This search concerns TaNbC2 (P-6m2) and its distance to the site's neighbours. The target is 2.609 Å, with a tolerance of 0.020 Å. The setting to vary is the share of C replaced by P, and the runs use PBE in VASP 6.6.1. The available settings are limited to 0, 5.56, 12.5 and 25 %.

We begin with a run at 12.5 %. This gives 2.434 Å. This is too low. With one run, the right direction is unknown. The second run uses 0 %. Its result is 2.241 Å. The last two runs define a straight line. That line meets the target at about 23.8 %. The next run is at the nearest available setting, 25 %, and gives 2.618 Å. The result lies within the tolerance. The search took three runs in total.

The runs described above are summarized in the next table. Their order is the order in which they were made.

```
share replaced (%),mean distance to neighbours (Å)
12.5,2.434
0,2.241
25,2.618
```